Our question concerns Ni3PdSi4 (Pm): which biaxial strain in the (001) plane yields a density of 6.409 g/cm³ within 0.006 g/cm³? We proceed by running PET-OMat-S calculations in UPET. Since calculations could be done at -0.75, 0, +0.75 and +1.5 % only, the question must be answered among these values.

We begin at +1.5 % and obtain 6.286 g/cm³. With the value too low, the relevant fact is that stretching a crystal usually lowers its density. Accordingly the next run uses 0 %, giving 6.370 g/cm³. A linear estimate based on the last two results gives about −0.70 %. The closest setting available is −0.75 %, and there the result is 6.412 g/cm³. We have thus reached 6.409 g/cm³ within the tolerance, and the search finishes here.